Searching films with (110) faces for a given density of states near the Fermi level

Among 11 films with (110) faces, one is sought whose density of states near the Fermi level is 0.51 states/eV per atom, within 0.03 states/eV per atom. Each candidate is calculated in turn, using PBE in CP2K. Earlier calculations give the mean nearest-neighbour distance for every candidate. They are listed below.

```json
[
  {"candidate": "AlRu(110)", "crystal structure": "CsCl type", "film": "10.5 Å", "mean nearest-neighbour distance (Å)": 2.592},
  {"candidate": "NiSiGe(110)", "crystal structure": "half-Heusler", "film": "7.8 Å", "mean nearest-neighbour distance (Å)": 2.391},
  {"candidate": "HfTiN2(110)", "crystal structure": "P4/mmm", "film": "6.5 Å", "mean nearest-neighbour distance (Å)": 2.138},
  {"candidate": "Ta2W5Si5Ge3(110)", "crystal structure": "–", "film": "12 Å, Ta at the surface", "mean nearest-neighbour distance (Å)": 2.582},
  {"candidate": "Zr2AlInC2N2(110)", "crystal structure": "–", "film": "9 Å, Al at the surface", "mean nearest-neighbour distance (Å)": 2.155},
  {"candidate": "NiPtSi(110)", "crystal structure": "I-4m2", "film": "7.8 Å", "mean nearest-neighbour distance (Å)": 2.373},
  {"candidate": "MgSc6Zn2Al3(110)", "crystal structure": "–", "film": "7 Å, Zn at the surface", "mean nearest-neighbour distance (Å)": 2.923},
  {"candidate": "NiPdSiGe(110)", "crystal structure": "Pmm2", "film": "4.6 Å", "mean nearest-neighbour distance (Å)": 2.452},
  {"candidate": "HfAlAu4(110)", "crystal structure": "–", "film": "9 Å, Hf at the surface", "mean nearest-neighbour distance (Å)": 2.739},
  {"candidate": "ScAg(110)", "crystal structure": "CsCl type", "film": "7.2 Å", "mean nearest-neighbour distance (Å)": 2.904},
  {"candidate": "NbC(110)", "crystal structure": "zinc blende", "film": "8.5 Å", "mean nearest-neighbour distance (Å)": 2.051}
]
```

Earlier results for films with (110) faces show that those with a larger mean nearest-neighbour distance mostly have a higher density of states near the Fermi level. This guides the choice.

1. The search starts with MgSc6Zn2Al3(110). It gives 0.99 states/eV per atom.
2. This lies above the target. A crystal with a smaller mean nearest-neighbour distance is tried next: NiPdSiGe(110), at 2.452 Å. The result is 0.31 states/eV per atom.
3. A straight line through the last two results puts the target at a mean nearest-neighbour distance of about 2.591 Å. Of the candidates left, AlRu(110) comes nearest, at 2.592 Å. It gives 0.99 states/eV per atom.
4. By a linear estimate, the target needs a mean nearest-neighbour distance of about 2.493 Å. Among the remaining crystals, Ta2W5Si5Ge3(110) is closest (2.582 Å). It gives 0.52 states/eV per atom.

This is the crystal that was looked for. The search ends here.